For 9 crystals of space group P3m1, the Debye temperature is calculated with PET-OMAD-S in UPET, candidate by candidate, until one reaches 351.4 K within 9.0 K. The following table lists the volume per atom for each candidate, taken from earlier calculations.

| candidate | volume per atom (Å³) |
|---|---|
| Al6AsPN4 | 13.38 |
| AlGa5N6 | 11.23 |
| Al2GaIn3As6 | 25.51 |
| Zr2Ta2CN | 14.67 |
| SiGe4Sn | 24.09 |
| CaGaGeH | 16.93 |
| MgZnSe2 | 24.25 |
| HfTaWC3 | 11.07 |
| Y3Sc2InAs6 | 22.28 |

Among crystals of space group P3m1, a larger volume per atom mostly goes with a lower Debye temperature, according to earlier results. This guides the choice of candidates.

For SiGe4Sn, the first candidate, the result is 290.7 K. To raise the result, the search moves to a smaller volume per atom, choosing Y3Sc2InAs6 (22.28 Å³). Its result is 314.9 K. Too low. The next candidate, CaGaGeH, has a smaller volume per atom of 16.93 Å³ and gives 350.7 K. This crystal meets the target of 351.4 K, found after three runs.